Using PBE+D3(BJ) in Quantum ESPRESSO, we calculate the maximum zone-centre phonon frequency without LO shift of 9 crystals of space group P6_3mc one by one until one reaches 216.88 cm⁻¹, within 7.00 cm⁻¹.

The following table collects the volume per atom of the candidates from earlier calculations.

| candidate | volume per atom (Å³) |
|---|---|
| CdI2 | 35.512 |
| HgPbTeSe | 35.113 |
| BiTeCl | 32.246 |
| CdCl2 | 25.044 |
| BiTeF | 26.678 |
| Ga2SeS | 22.927 |
| SnS2 | 22.540 |
| In2SbI | 40.107 |
| CdBr2 | 28.956 |

To choose among the candidates, we use what earlier results for crystals of space group P6_3mc show: a larger volume per atom mostly comes with a lower maximum zone-centre phonon frequency without LO shift.

The search starts with BiTeCl, which gives 194.62 cm⁻¹.

The value is too low. A smaller volume per atom should help, so CdBr2 (28.956 Å³) is next. Its result is 177.14 cm⁻¹.

The result for CdBr2 moved away from the target, against the rule of thumb, so the volume per atom is not all that counts. The search continues. Since the result lies below the target, we turn to a crystal with a smaller volume per atom. This is CdCl2, at 25.044 Å³, and it gives 235.28 cm⁻¹.

The last two points, on a straight line, reach the target at a volume per atom near 26.282 Å³. The nearest candidate still untried is BiTeF (26.678 Å³), which gives 212.12 cm⁻¹.

This crystal is the one that was looked for, so the search ends here.